# Share of As replaced by Sb as a handle on the transverse speed of sound of Al2Ga3As4P (Cm)

Here's the question: at which share of As replaced by Sb does the transverse speed of sound of Al2Ga3As4P (Cm) reach 2.707 km/s, to within 0.030 km/s? We answer it with PET-OMat-S calculations in UPET. Here the choice is fixed in advance: a run is possible at 0, 25, 50, 75 and 100 % and at no other setting.

At 25 %, the first calculation comes out at 2.929 km/s. That's too high, and from one run we can't tell which way to move, so the next run is at 0 %. It gives 3.086 km/s. Put a straight line through the last two results and it crosses the target around 60 %. The closest setting on offer is 50 %, which gives 2.802 km/s. Drawing a straight line through these two points, the target falls at roughly 67 %. We go to 75 %, the closest setting we can use, and get 2.687 km/s. So we are within the tolerance of the target and can stop here.